Volume per atom required for a target pressure in In (diamond)

A target pressure of −1.8 GPa, with a tolerance of 0.2 GPa, is set for In (diamond). The required volume per atom is located by calculations with PBEsol in the unnamed plane-wave code. The available settings are limited to 30.153, 32.47, 35.384, 38.116 and 39.529 Å³.

A value of −2.3 GPa results from the initial run at 39.529 Å³. Because a smaller volume means a higher pressure, and the value so far is too low, the search was moved to 35.384 Å³. A value of 0.0 GPa was found. A straight line through the last two runs reaches the target at about 38.6 Å³. The nearest available setting, 38.116 Å³, gives −1.7 GPa. This lies within the tolerance of the target, and the search is stopped here.